Runs with PBEsol in VASP 6.6.1 determine the pressure at which BiVO4 (I4_1/amd) has a minimum direct gap of 2.37 eV, within 0.02 eV. Only the settings 0, 3, 6, 9 and 12 GPa are available for this search.

Starting at 0 GPa, the calculation gives 2.50 eV.

The first result, from a setting at the end of the range, lies above the target. The remaining settings all lie on one side, and the search picks 3 GPa from them. This run returns 2.38 eV.

This result is close enough to 2.37 eV, and the search ends after two runs.